**Tuning the biaxial strain in the (100) plane to reach a chosen volume per atom for Zn5CdS6 (Cm)**

The exercise asked at which biaxial strain in the (100) plane the volume per atom of Zn5CdS6 (Cm) reached 20.933 Å³, within 0.030 Å³. Calculations with Stillinger-Weber in LAMMPS were used to answer it. Calculations were limited to the settings 0, +0.8, +1.6 and +2.4 %.

We began at 0 % and obtained 20.598 Å³. At this stage the value was too low. It is known that stretching a crystal usually gives it more volume. The search therefore continued with +0.8 %, and the result was 20.773 Å³. Treating the last two results as lying on a straight line gave an estimate of about +1.53 %, so the next run was made at +1.6 %, yielding 20.952 Å³. The result was close enough to 20.933 Å³, within the tolerance, and the search stopped here.